# Search over biaxial strain in the (0001) plane for a specified band gap of ZnCdSe2 (P3m1)

The task is to find the biaxial strain in the (0001) plane at which the band gap of ZnCdSe2 (P3m1) reaches 0.61 eV, to within 0.01 eV. Calculations with PBEsol in VASP are used to answer it. The settings that can be calculated are -3.6, -2.4, -1.2 and 0 %. Values in between cannot be run.

The initial run was made at 0 % and gave 0.64 eV. Because the first setting was at the edge of the range and its value was too high, the remaining settings all lie in one direction. -2.4 % follows and returns 0.57 eV. The last two runs, joined by a straight line, point to about -1.0 %. The run at -1.2 %, the nearest available, gives 0.61 eV. This meets the target of 0.61 eV within tolerance. The search is complete after three runs.

The table below lists each run in turn, from first to last.

```json
[
  {"strain (%)": 0, "band gap (eV)": 0.64},
  {"strain (%)": -2.4, "band gap (eV)": 0.57},
  {"strain (%)": -1.2, "band gap (eV)": 0.61}
]
```